To find, among 12 crystals of space group Pmn2_1 that contain lead, the one with a volume per atom of 18.539 Å³, within 0.900 Å³, I calculated the candidates one by one using PBE in VASP. I started from the known mean atomic mass of each candidate, listed in the table below.

```
candidate   mean atomic mass (u)
CaPbH4                      41.9
CsTlPb2Br6                 123.1
Sc2TiPbO6                   44.1
Sc2HfPbO6                   57.2
SnPbCl4                     78.0
Sc2SiPb                     81.3
Sc2ZrPbO6                   48.4
Hf2SiPb                    148.1
Ta2SiPb                    149.3
Sc2SnPbO6                   51.2
Ti2SiPb                     82.8
CdPbTe2                    143.7
```

Since earlier results for crystals of space group Pmn2_1 that contain lead show that a higher mean atomic mass mostly comes with a larger volume per atom, I let this guide the choice.

The search began with Hf2SiPb, at 21.084 Å³.

To bring the value down, the next candidate needed a lower mean atomic mass, so I took CsTlPb2Br6 (123.1 u), which gave 38.721 Å³.

The rule of thumb failed for CsTlPb2Br6, whose result lay further from the target, so the mean atomic mass alone does not settle it. The search continued from that point. Since the result was above the target, I moved to CaPbH4, with a lower mean atomic mass of 41.9 u, and got 13.168 Å³.

A straight line through the last two results puts the target at a mean atomic mass of about 59.0 u. Of the crystals left, Sc2HfPbO6 comes nearest, at 57.2 u, and it gave 12.750 Å³.

Contrary to the rule of thumb, Sc2HfPbO6 took the value further from the target, which shows that the mean atomic mass does not decide everything. The search went on nonetheless. Since the result was below the target, I moved to Ti2SiPb, with a higher mean atomic mass of 82.8 u, and got 18.912 Å³.

This is therefore the crystal the search was meant to find, reached after five runs.